Among 15 crystals that contain tin, we want one whose transverse speed of sound is 1.837 km/s, within 0.100 km/s. The transverse speed of sound is calculated for each candidate in turn, with PBE in VASP. Here is the known mean atomic mass for every candidate.

| candidate | mean atomic mass (u) |
|---|---|
| MgAuSn (half-Heusler) | 113 |
| ZnPtSn2 (P-3m1) | 124 |
| GeSnN2 (R-3m) | 55 |
| Mg2SiSnN4 (I-4) | 31 |
| GeSnSeS (P4/mmm) | 76 |
| Ba2TiSnO6 (P4/mmm) | 54 |
| SiGeSnO6 (P1) | 35 |
| Si3Ge2SnN8 (Pm) | 33 |
| Si6GeSn (P-42m) | 45 |
| Ge2SnTe2Se (P3m1) | 100 |
| GeSnO4 (Cmmm) | 43 |
| CsSnI2Cl (Pmmm) | 108 |
| Si7SnC8 (Pm) | 26 |
| SnPbBi2O6 (R-3) | 84 |
| Sc2SnPbO6 (R-3) | 51 |

Earlier work on crystals that contain tin gives a useful rule of thumb: higher mean atomic mass, mostly lower transverse speed of sound. That is what steers the next pick. First up is Si3Ge2SnN8, with a transverse speed of sound of 4.235 km/s. The result is above target, so a higher mean atomic mass is called for. Ge2SnTe2Se has 100 u and comes out at 1.916 km/s. The search is done, since this crystal is the match. Total: two runs.